For CuBiO2 (P3m1), the pressure is sought that gives a density of 7.513 g/cm³ to within 0.070 g/cm³. Each setting is evaluated with PBE in VASP 6.6.1. Because the runs were restricted to 0, 4, 8 and 16 GPa, intermediate settings are not considered here.

At 4 GPa, the initial calculation yields 7.942 g/cm³.
As the result is too high and pressure raises the density, the search moves to 0 GPa. That run gives 7.552 g/cm³.
With this value inside the tolerance, no further runs are needed.